Dependence of the mean nearest-neighbour distance of RhRe (P4/mmm) on strain along [110] under uniaxial stress

The aim was to find the strain along [110] under uniaxial stress that brings the mean nearest-neighbour distance of RhRe (P4/mmm) to 2.6747 Å, within 0.0010 Å. The calculations used vdW-DF-C09 in SIESTA. No setting other than -1, 0, +1 and +2 % is accessible to the calculations.

The starting point was 0 %, which gave 2.6723 Å.

So far the result is too low. It is known that stretching a crystal usually moves its atoms apart. The search therefore moves to +1 %. There the value is 2.6791 Å. The search ends without a suitable setting. The neighbouring settings 0 % and +1 % bracket the target of 2.6747 Å. Both results lie outside the tolerance. The nearer result is 2.6723 Å, obtained at 0 %. Linear interpolation places the target at about +0.4 %.